### Which strain along [100] under uniaxial stress gives TaNb2VC2 (Cm) the wanted volume per atom

The volume per atom of TaNb2VC2 (Cm) was to be brought to 13.365 Å³, within 0.007 Å³, by choosing the strain along [100] under uniaxial stress. Each run used MACE-MPA-0 in MACE. Runs were possible only at 0, +1.2, +2.4 and +3.6 %.

The first run, at 0 %, gave 13.287 Å³. It is known that stretching a crystal usually gives it more volume. Because the current value was too low, +1.2 % was chosen next. It gave 13.324 Å³. The last two results, joined by a straight line, pointed to about +2.5 %. The nearest setting was +2.4 %, which gave 13.368 Å³. As this lay within the tolerance, the search stopped here, having used three runs.